**Screening crystals of four elements for a target minimum direct gap**

The question was which of 11 crystals of four elements had a minimum direct gap of 1.59 eV, within 0.20 eV. The minimum direct gap was calculated for one candidate at a time with HSE06@PBE in GPAW 26.7.0. All crystals were taken in structures that had already been relaxed with PBEsol.

The mean atomic mass was already known for each candidate and is listed below.

```
candidate   structure  mean atomic mass (u)
KYSn2O6         I-42m                 46.14
MgPbTeSe          R3m                109.52
Li2AlGaO4        C2/m                 21.82
NaLiGa2Se4     C222_1                 60.66
CsHClF           Ima2                 47.09
ZnCd2HgS4        P3m1                 77.38
KNa2SbS4        I-42m                 41.88
BaCaHf2O6        Pmm2                 63.04
Zn2BeHgTe4         Pm                106.35
BaCdW2O8          I-4                 62.12
CaZn2Cd3S6       P3m1                 58.37
```

Earlier results for crystals of four elements showed that those with a higher mean atomic mass mostly had a smaller minimum direct gap, and this guided the choice of candidates.

For the first candidate, CaZn2Cd3S6, the result was 2.45 eV. The value lay above the target, so BaCaHf2O6, with a higher mean atomic mass (63.04 u), followed. It gave 5.62 eV. Against expectation, BaCaHf2O6 moved the result away from the target, showing that the mean atomic mass did not settle the matter. Since the value exceeded the target, the next candidate was MgPbTeSe, with a higher mean atomic mass of 109.52 u. Its result was 1.38 eV. A linear estimate from the last two results placed the target near a mean atomic mass of 107.22 u. The closest candidate left was Zn2BeHgTe4, with 106.35 u, which gave 1.70 eV. The search ended here, since this was the crystal that had been sought.